The question is which of 9 films that contain arsenic has an ionisation energy of 5.8 eV, within 0.1 eV. The ionisation energy is calculated for one candidate at a time with HSE06 in VASP. All structures used here come from an earlier relaxation with PBE.

Earlier calculations give the band gap for every candidate, listed below.

| candidate | crystal structure | film | band gap (eV) |
|---|---|---|---|
| GaIn2As2P(11-20) | P3m1 | 6.3 Å | 1.156 |
| Al2BiAs(11-20) | R3m | 8.6 Å | 1.268 |
| Al5SbAs3P(010) | Imm2 | 8.2 Å | 1.448 |
| AlBAs2(11-20) | R3m | 7.4 Å | 1.392 |
| PbAs2O6(11-20) | P-31m | 7.5 Å | 4.375 |
| TaAs(100) | I4_1md | 3.5 Å | 0.495 |
| AlIn4As2P3(11-20) | R3m | 6.3 Å | 1.224 |
| Al4AsP3(11-20) | R3m | 9.8 Å | 1.615 |
| Al6As5P(10-10) | P31m | 18.1 Å | 2.200 |

In films that contain arsenic, the band gap and ionisation energy have tended to move together in earlier results: a larger band gap mostly means a higher ionisation energy. That guides the search.

First up is Al5SbAs3P(010), and its ionisation energy is 5.4 eV.

Since the result is too low, I moved to a crystal with a larger band gap, namely Al6As5P(10-10) (2.200 eV), which gives 5.8 eV.

That is within tolerance, so this crystal is the answer to the search.